**Locating the biaxial strain in its plane at which Ga5In3Se8 (single layer) reaches a target mean nearest-neighbour distance**

At which biaxial strain in its plane does the mean nearest-neighbour distance of Ga5In3Se8 (single layer) reach 2.473 Å, within 0.002 Å? This is answered with LDA calculations in VASP. The available settings are limited to -2, -1, 0, +1 and +2 %.

Starting at 0 %, the calculation gives 2.468 Å. The last result was too low. Given that stretching a crystal usually moves its atoms apart, +1 % is chosen next. It yields 2.476 Å. The search stops with no accepted setting. The results for 0 % and +1 %, which are neighbouring settings, enclose the target of 2.473 Å, but both miss the tolerance. +1 % gives the nearest value, 2.476 Å. A linear estimate places the target near +0.6 %.